Tuning the volume per atom of Ga2CdSe4 (I-4) through the biaxial strain in the (110) plane

The goal is to find the biaxial strain in the (110) plane at which the volume per atom of Ga2CdSe4 (I-4) comes to 25.995 Å³, give or take 0.050 Å³. The tool for this is PBEsol, run in VASP 6.6.1. The calculations could be run only at -1, 0, +1 and +2 %.

The first run, at 0 %, gives 25.268 Å³. A known effect guides the next step: stretching a crystal usually gives it more volume. The value so far is too low. So the search moves to +2 %. That run gives 25.966 Å³. The value falls within the tolerance. With two runs, the search is complete.